Using r2SCAN in the unnamed plane-wave code, we determine at which biaxial strain in the plane normal to [001] the shortest interatomic distance of Ir (fcc) comes to 2.694 Å, within 0.004 Å. The runs were limited to -3, -2.5, -2, -1.5, -1, -0.5 and 0 %, and any answer has to be chosen from among these settings.

Run one is made at -2 %. It gives 2.664 Å.

The value so far is too low. Since stretching a crystal usually moves its atoms apart, the next setting to try is -1 %, which gives 2.692 Å.

That result is close enough to the target of 2.694 Å, and no further runs are needed.